**Matching a required maximum zone-centre phonon frequency without LO shift within crystals of the CsCl type that contain rhodium**

Which of 9 crystals of the CsCl type that contain rhodium has a maximum zone-centre phonon frequency without LO shift of 197.3 cm⁻¹ within 5.0 cm⁻¹? Candidates are calculated one at a time with PBEsol in Quantum ESPRESSO. Known mean nearest-neighbour distances of the candidates, from earlier calculations, are as follows.

| candidate | mean nearest-neighbour distance (Å) |
|---|---|
| YRh | 2.931 |
| ZrRh | 2.817 |
| ZnRh | 2.574 |
| AlRh | 2.575 |
| MgRh | 2.672 |
| TiRh | 2.660 |
| MnRh | 2.589 |
| ScRh | 2.757 |
| FeRh | 2.570 |

The choice of candidate follows a trend seen in earlier results for crystals of the CsCl type that contain rhodium. There, a larger mean nearest-neighbour distance mostly comes with a lower maximum zone-centre phonon frequency without LO shift.

MgRh is calculated first. Its maximum zone-centre phonon frequency without LO shift is 286.5 cm⁻¹. The last value is too high. Moving to a larger mean nearest-neighbour distance, the next candidate is YRh, with 2.931 Å. It gives 146.0 cm⁻¹. A straight line through the last two results places the target at a mean nearest-neighbour distance of about 2.836 Å. Of the remaining candidates, ZrRh is nearest, at 2.817 Å, and gives 163.7 cm⁻¹. Since the value falls short of the target, ScRh is chosen next for its smaller mean nearest-neighbour distance of 2.757 Å. Result: 197.1 cm⁻¹. This crystal is the one sought. The search is complete.